We look for the pressure that brings the mean nearest-neighbour distance of Al6CoCu4Ir (P2/m) to 2.4685 Å, within 0.0020 Å, using CHGNet 0.3.0 calculations in the chgnet package. Runs are possible only at the following settings: 0, 4, 8 and 12 GPa.

First run: 8 GPa, giving 2.4638 Å. The result so far is too low. As pressure usually brings the atoms closer together, the search moves to 4 GPa, which yields 2.4757 Å. No setting meets the target. 4 GPa and 8 GPa are neighbours whose results bracket 2.4685 Å, but neither lies within the tolerance. The closer is 8 GPa, with 2.4638 Å. A straight line between the two reaches 2.4685 Å at about 6.4 GPa.